SiGe2Pb (Pmm2): strain along [100] under uniaxial stress required for a given uniaxial stress

The aim was to find the strain along [100] under uniaxial stress at which the uniaxial stress of SiGe2Pb (Pmm2) reached 1.2 GPa, within 0.1 GPa. This was determined by calculations with PET-MAD-S 1.6 in UPET. Only the settings -1.6, -0.8, +0.8 and +1.6 % were open to calculation.

The first run, at -0.8 %, gave -0.6 GPa. The value so far was too low. Since more stretching needs more tensile stress, the next run used +0.8 %, which gave 0.6 GPa. The straight line through the two most recent results crossed the target near +1.60 %. At +1.6 %, the nearest available setting, the result was 1.2 GPa. The target of 1.2 GPa was thereby met within the tolerance, and the search ended after three runs.